The goal is an elastic constant C12 of 96.44 GPa, within 6.00 GPa. We test 8 crystals of space group R-3m that contain nitrogen one by one, using PET-OMAD-S in UPET 0.3.1. Known values of volume per atom from earlier calculations:

```
candidate,volume per atom (Å³)
CdCN2,13.05
Ta3Al3N8,10.81
Sr2NCl,22.34
ZrTi4N5,9.77
Ca2NCl,18.42
ZrHfN2,11.58
Ba2NCl,27.00
TaNb4N5,10.50
```

Among crystals of space group R-3m that contain nitrogen, those with a larger volume per atom mostly have a lower elastic constant C12, according to earlier results. The search uses this trend.

A first calculation, for CdCN2, gives 58.33 GPa. Below the target, the search moves to a smaller volume per atom and takes ZrTi4N5 (9.77 Å³). This gives 144.57 GPa. The last two results suggest, by a linear estimate, a volume per atom of about 11.60 Å³. ZrHfN2 is closest among those left, at 11.58 Å³. It yields 138.77 GPa. The search found no matching crystal. Judging by the results and the guiding rule, the wanted volume per atom lies between 11.58 Å³ and 13.05 Å³. The untried candidates all fall outside these limits. Of the computed crystals, CdCN2 came nearest, at 58.33 GPa.